For Zr3HfO8 (P-4m2), we look for the biaxial strain in the (001) plane that brings the density to 6.90 g/cm³, allowing a tolerance of 0.02 g/cm³. Each run is a SevenNet-0 calculation in SevenNet. We are restricted here to a fixed set of settings, namely -1.5, -0.75, 0, +0.75 and +1.5 %.

The first run, at -0.75 %, gives 6.99 g/cm³. The result is too high. Physics helps with the next choice here: stretching a crystal usually lowers its density. Following this, we move to 0 %, which gives 6.91 g/cm³. That lies close enough to the target of 6.90 g/cm³, and the search is complete after two runs.